Density of states near the Fermi level across crystals that contain hafnium: search for a target value

I wanted to find which of 12 crystals that contain hafnium has a density of states near the Fermi level of 0.700 states/eV per atom, within 0.030 states/eV per atom, calculating the density of states near the Fermi level for one candidate at a time with optB88-vdW in SIESTA. The crystal structures were relaxed beforehand with PBE. Known mean atomic mass of the candidates:

```
candidate  structure  mean atomic mass (u)
YHf2Ta          Pmm2                 156.7
HfTiSi4         Amm2                  56.4
HfTa3Si4        Pmm2                 104.2
Hf2TiC3        P-3m1                  73.5
HfTiW4         F-43m                 160.3
HfTiVN3         Imm2                  53.2
Hf5C2N3         R-3m                  95.8
HfPd5          F-43m                 118.4
YHf2V           Pmm2                 124.2
HfVO4          I-4m2                  48.9
YHf2Nb          Pmm2                 134.7
Hf4Cr2CN       P-3m1                 105.5
```

For crystals that contain hafnium, earlier results show that a higher mean atomic mass mostly goes with a higher density of states near the Fermi level, and I choose the next candidate on that basis.

My first calculation was for HfTiVN3. It gave 0.516 states/eV per atom. The result is below the target. Next came Hf2TiC3, with a higher mean atomic mass of 73.5 u, which gave 0.143 states/eV per atom. The result for Hf2TiC3 moved away from the target, against the rule of thumb, so mean atomic mass alone does not settle the matter. I continued the search. To bring the value up, I picked YHf2Nb, with a higher mean atomic mass (134.7 u), and got 1.047 states/eV per atom. The two latest results, joined by a straight line, point to a mean atomic mass of roughly 111.2 u. I chose Hf4Cr2CN, whose mean atomic mass of 105.5 u is closest, and got 0.615 states/eV per atom. Since the value falls short of the target, I took HfPd5, whose mean atomic mass is higher at 118.4 u. The result was 0.711 states/eV per atom. That matches the target of 0.700 states/eV per atom within the tolerance, so this is the crystal I was after.